Which of 10 crystals of space group P6/mmm comes to an elastic constant C33 of 158 GPa, give or take 20 GPa? To find out, r2SCAN calculations in VASP are run for one candidate at a time.

The table below lists the mean nearest-neighbour distance for each candidate, taken from earlier calculations.

| candidate | mean nearest-neighbour distance (Å) |
|---|---|
| MoB2 | 1.965 |
| SrSn2 | 3.160 |
| ZrB2 | 2.069 |
| ThLaAg4 | 2.969 |
| WSe3 | 2.463 |
| AlB2 | 1.944 |
| Zr | 2.992 |
| TiB2 | 1.958 |
| ThRu3B2 | 2.359 |
| HfB2 | 2.042 |

Earlier results for crystals of space group P6/mmm point to a tendency for the elastic constant C33 to be lower when the mean nearest-neighbour distance is larger, and the search makes use of this.

The search opens with HfB2, for which the result is 466 GPa. That is too high, so a crystal with a larger mean nearest-neighbour distance is chosen next: ThLaAg4, whose mean nearest-neighbour distance is 2.969 Å. It gives 69 GPa. That is too low, so a crystal with a smaller mean nearest-neighbour distance is chosen next: WSe3, whose mean nearest-neighbour distance is 2.463 Å. It gives 159 GPa. This meets the target of 158 GPa within the tolerance, so this crystal is the match, after three runs.